Which of 12 crystals that contain silicon has a bulk modulus of 153.95 GPa, within 5.00 GPa? The bulk modulus is calculated with MACE-MPA-0 in MACE 0.3.16, one candidate at a time.

The following table gives the volume per atom for every candidate, taken from earlier calculations.

```
candidate      structure  volume per atom (Å³)
MgHgSi2S6             R3                 19.30
InFe2Co4Si          R-3m                 12.19
Li2ZnSi3            P3m1                 15.73
ScVSi4              F222                 14.24
Co5Pd3Si8             Cm                 12.80
TaSi8SnC10            Pm                 11.47
MgCdCu4Si2Se8         Pm                 22.92
Si7Ge8Sn           F-43m                 22.48
ZrTiSi2           Pmc2_1                 16.36
Ta2NbSiC2           I4mm                 13.98
Mo3SiGe5              C2                 15.09
ZrWSi2            Pmc2_1                 15.80
```

Among crystals that contain silicon, previous calculations indicate that a larger volume per atom usually goes with a lower bulk modulus. This trend informs which candidate to examine next.

1. Calculated first, MgHgSi2S6 has a bulk modulus of 67.02 GPa.
2. With the value below the target, Ta2NbSiC2 is chosen for its smaller volume per atom of 13.98 Å³. Its result is 209.82 GPa.
3. Linear estimation gives a volume per atom of about 16.06 Å³ for the target. Among the candidates left, ZrWSi2 lies nearest at 15.80 Å³, and its result is 154.84 GPa.

This crystal is therefore the one sought, and the search ends here.